At which biaxial strain in the (010) plane does HfCo2PdSi4 (Pm) reach a volume per atom of 13.825 Å³, within 0.008 Å³? PBE calculations in CP2K answer this. The available settings are -2.25, -1.5, -0.75 and 0 %, and no others.

At 0 %: 13.948 Å³. Stretching a crystal usually gives it more volume. With the value too high, the search moves to -1.5 %, which gives 13.828 Å³. The result is close enough to 13.825 Å³, so the search is complete after two runs.